### Which pressure gives Li4MgGeO4 (C2/m) the wanted mean nearest-neighbour distance

The task is to find the pressure that brings the mean nearest-neighbour distance of Li4MgGeO4 (C2/m) to 1.9792 Å within 0.0020 Å. I use PBEsol in SIESTA for each run. The settings available to me are 0, 2.5, 5 and 7.5 GPa, and nothing in between.

Starting at 0 GPa, I get 1.9945 Å.

2.5 GPa is the next setting I try, because the value is too high and pressure usually brings the atoms closer together. It yields 1.9782 Å. I am now within the tolerance of the target and stop after two runs.